Calculations with HSEsol, carried out in VASP 6.6.1, are used to find the number of layers at which SnS2 (P6_3mc) has a band gap of 2.05 eV, to within 0.02 eV. The crystal structures had previously been relaxed with PBE+D3(BJ). At settings other than 1, 2, 3 and 4 layers, no runs could be done.

The calculation at 1 layer serves as a starting point and gives 2.34 eV.
Since the search began at an end of the range and the result there is too high, only one side of the range is left to examine. The calculation at 3 layers gives 2.06 eV.
The deviation from the target is now within the tolerance, and the search is concluded.